Calculations with PBE in FLEUR, done one candidate at a time, were used to find which of 15 crystals that contain scandium has a band gap of 0.64 eV, within 0.03 eV. Geometries come from an earlier relaxation with PBEsol.

The table lists the candidates and their mean atomic mass, which is known in advance.

| candidate | structure | mean atomic mass (u) |
|---|---|---|
| Sc3CdC | Pm-3m | 52 |
| YSc3InN5 | I4mm | 41 |
| Y2ScAlN4 | R-3m | 38 |
| Sc2InN3 | I4/mmm | 41 |
| ScAl3O6 | R3 | 22 |
| Li2ScAg2 | C2/m | 55 |
| YSc2Al2N5 | R-3m | 30 |
| ScPt | CsCl type | 120 |
| Mg3Sc | Cu3Au type | 29 |
| Sc3AlN4 | Pm-3m | 27 |
| ScIn3N4 | P3m1 | 56 |
| Sc3AlN4 | Pmmm | 27 |
| Sc2AlInN4 | I4/mmm | 36 |
| ScOs2 | P6_3/mmc | 142 |
| YSc2Al3N6 | C2/m | 29 |

The choice is guided by earlier results for crystals that contain scandium, where a higher mean atomic mass mostly came with a smaller band gap.

ScAl3O6 first: 5.22 eV. Above target, so the next candidate has a higher mean atomic mass: ScOs2 at 142 u. It gives 0.00 eV. A linear estimate through the last two runs gives about 127 u in mean atomic mass. The closest candidate not yet run is ScPt, at 120 u. It gives 0.00 eV. Below target, so the next candidate has a lower mean atomic mass: ScIn3N4 at 56 u. It gives 0.63 eV. That is close enough to 0.64 eV to be within the tolerance, so this crystal is the one sought.